### Finding the biaxial strain in the (100) plane that gives Zn5Se3S2 (I-4m2) a target mean nearest-neighbour distance

Using UPET at the PET-OMAD-S level, we searched for the biaxial strain in the (100) plane giving Zn5Se3S2 (I-4m2) a mean nearest-neighbour distance of 2.3871 Å, within 0.0006 Å. Only 0, +0.5, +1 and +1.5 % can be used as settings for the runs.

The run at 0 % comes out at 2.3747 Å. Because stretching a crystal usually moves its atoms apart, a result that is too low calls for a move towards +1 %. That run gives 2.3828 Å. A straight line through the last two runs reaches the target at about +1.53 %. The nearest available setting is +1.5 %, which gives 2.3869 Å. Close enough to 2.3871 Å, so the search is complete.